Which of 12 crystals that contain tantalum reaches a formation energy of -0.826 eV/atom? A deviation of up to 0.100 eV/atom is accepted. The candidates are calculated one after the other, using r2SCAN in VASP 6.6.1. Input data: the volume per atom of each candidate, from earlier calculations.

```
candidate	volume per atom (Å³)
Ti3TaSi4 (Pmm2)	15.1
HfTa5C6 (P-3m1)	11.3
TiTaNbN3 (P3m1)	10.3
ZrTaC2 (C2/m)	12.0
TaAl5 (P6_322)	15.9
Ti2TaNbV2N6 (C2)	9.7
TaNbSe8 (P422)	22.9
TaPb2SbO6 (P4/mmm)	14.3
Li2Ta2CdO7 (I4/mmm)	11.6
ZrTi2TaSi8 (C222)	14.8
ScTaO4 (I4_1md)	11.9
Ta3Nb2 (I4/mmm)	18.0
```

Among crystals that contain tantalum, a larger volume per atom mostly goes with a higher formation energy. Earlier results show this. The search uses it as a guide. TaNbSe8 is calculated first. It gives -0.577 eV/atom. The value lies above the target. So the next candidate should have a smaller volume per atom. Ta3Nb2 is chosen, at 18.0 Å³. Its result is -0.003 eV/atom. Ta3Nb2 did not bring the result closer. The volume per atom is only a rough guide. Since the value is too high, Ti3TaSi4 follows. Its volume per atom of 15.1 Å³ is smaller. The calculation gives -0.418 eV/atom. By a straight line through the last two points, the target needs a volume per atom of about 12.2 Å³. Of the remaining crystals, ZrTaC2 is closest with 12.0 Å³. It yields -0.922 eV/atom. The tolerance is met. This crystal is the result of the search.